## MgTe (wurtzite): finding the share of Te replaced by Se that gives the wanted density

We calculate the density of MgTe (wurtzite) with PET-OMAD-S in UPET 0.3.1 at several values of the share of Te replaced by Se, and stop when it reaches 3.293 g/cm³ within 0.030 g/cm³. We restrict the search to 0, 25, 50, 75 and 100 %, since the setup allows runs at these settings only.

We begin with a run at 75 %, which gives 3.445 g/cm³. Too high so far. To learn which way to go, we add a run at 100 %, which gives 3.280 g/cm³. The value is close enough to 3.293 g/cm³, so no further runs follow.